**Search over share of Ge replaced by Sb for a target lattice parameter a of SiGe2 (I-4m2)**

This search looked for the share of Ge replaced by Sb that brought the lattice parameter a of SiGe2 (I-4m2) to 3.96 Å, within 0.01 Å, using PBEsol calculations in GPAW. No runs were possible at settings other than 0, 5, 12.5 and 25 %.

The first calculation was done at 25 % and gave 4.07 Å. Because the first run had already used an extreme setting and its value was too high, the search could only move in one direction. The next run used 5 %, which gave 3.98 Å. A straight line through the last two runs reached the target at about 0.6 %. The nearest available setting was 0 %, which gave 3.96 Å. Since this lay within the tolerance, the search was complete.